The question was which biaxial strain in the (010) plane brings the band gap of SiGeSn2O8 (Cmm2) to 0.6 eV, give or take 0.1 eV. I answered it with PBE runs in the unnamed code. Keep in mind that the settings are limited to -1.5, 0, +1.5 and +3 %.

The first run, at 0 %, gave 1.2 eV. The value was too high. With one point I didn't know the direction, so I tried +3 %. That gave 0.6 eV. This lies within the tolerance of the target. The search took two runs.